Among 11 sheets that contain phosphorus, one with a band gap of 1.703 eV within 0.060 eV is sought. PBE+D3(BJ) calculations in GPAW 26.7.0 treat one candidate at a time.

Earlier calculations give the mean nearest-neighbour distance of each candidate, listed below.

| candidate | form | mean nearest-neighbour distance (Å) |
|---|---|---|
| ZnPS3 | single layer | 2.1449 |
| Ti2AsPCl2 | 2 layers | 2.4526 |
| Zn2PI | 4 layers | 2.4048 |
| AsPTeSe2 | 2 layers | 2.5126 |
| Si3Ge3As2P4 | 2 layers | 2.3251 |
| Ta2BiPS4O4 | 2 layers | 2.0665 |
| SiGe5P6 | 2 layers | 2.3379 |
| SiGe2P3 | 2 layers | 2.3190 |
| ZnPTe3 | 2 layers | 2.4911 |
| Si2AsP | single layer | 2.3042 |
| P2Se3 | 3 layers | 2.3063 |

Within sheets that contain phosphorus, earlier data link a larger mean nearest-neighbour distance with a smaller band gap in most cases. This guides the choice, and the rule is not applied beyond sheets that contain phosphorus.

A first calculation for Zn2PI yields 0.944 eV.

Below target, so a smaller mean nearest-neighbour distance is needed. Si2AsP, at 2.3042 Å, gives 1.704 eV.

The value lies within the tolerance, so this crystal is the answer to the search.